In this exercise we ask at which pressure the density of Ru (hcp) reaches 12.203 g/cm³, within 0.030 g/cm³. We answer it with GFN1-xTB calculations in tblite 0.8.0. Keep in mind that results can be obtained for 0, 2.5, 5 and 10 GPa only, so those are the settings we can check.

Run one is at 0 GPa and yields 11.930 g/cm³. So far the result is too low. Here it helps that pressure raises the density. Following that, we move to 5 GPa, which gives 12.195 g/cm³. The result falls within the tolerance, so the search is finished after two runs.